The question is which of 12 crystals that contain scandium has a band gap of 1.39 eV, within 0.03 eV. I calculated the band gap with HSE06 in VASP 6.6.1, one candidate at a time. For the geometries, I used structures that had already been relaxed with rVV10, a different method. For each candidate, the mean atomic mass is already available:

```
candidate      structure  mean atomic mass (u)
ScGaGe2Te5          P3m1                   100
ScSn2SbSe5          P3m1                    89
Sc2Ge2Se3S2        P-3m1                    60
ScGeSnSbSe2S3       P3m1                    68
ScGeSnSbSe5         P3m1                    84
Sc2Ge2SeS4          P3m1                    49
ScBiSb2Te6            Cm                   126
Sc2GeSb2Te7         P3m1                   108
ScGeSnSbS5          P3m1                    58
Sc2Ge2Se2S3         P3m1                    54
Sc2Ge2Te5          P-3m1                    97
ScGeSnSbSe3S2       P3m1                    73
```

Among crystals that contain scandium, the earlier data show mean atomic mass and band gap mostly moving in opposite directions: a higher mean atomic mass usually means a smaller band gap. The choice of candidates follows that.

I started with ScGeSnSbSe3S2, which gives 1.11 eV. The value falls short, so the search moves to a lower mean atomic mass. Sc2Ge2Se2S3, with 54 u, comes out at 1.41 eV. It's within the tolerance, so this is the one. Total: two runs.